Using PBEsol in VASP 6.6.1, we go through 10 crystals that contain selenium one by one, looking for a reflectance at 589 nm of 34.20 % within 1.00 %. The table below lists the minimum direct gap for each candidate, taken from earlier calculations.

```
candidate           minimum direct gap (eV)
Cu2SiSe3 (Cc)                           0.3
AlAgSe2 (I-42d)                         1.1
Ge4Te3Se (Pm)                           0.3
PbSe (rock salt)                        0.2
Mg3ZnSe4 (P-43m)                        2.1
AlGaAg2Se4 (I-4)                        0.6
ZnCuAgSiSe4 (I-4)                       0.3
AlCuSe2 (P6_3/mmc)                      1.1
Y2Se3 (P-3m1)                           1.5
MgCuAgSiSe4 (I-4)                       0.7
```

Among crystals that contain selenium, a larger minimum direct gap has mostly gone with a lower reflectance at 589 nm in earlier results. We use that to guide the choice.

First up is AlAgSe2, with a reflectance at 589 nm of 26.23 %. Too low a value calls for a smaller minimum direct gap. The candidate MgCuAgSiSe4, with 0.7 eV, is calculated next and gives 29.57 %. That is too low, so a crystal with a smaller minimum direct gap is next: Cu2SiSe3, whose minimum direct gap is 0.3 eV. It gives 34.56 %. That fits the target of 34.20 %, so this crystal is the answer.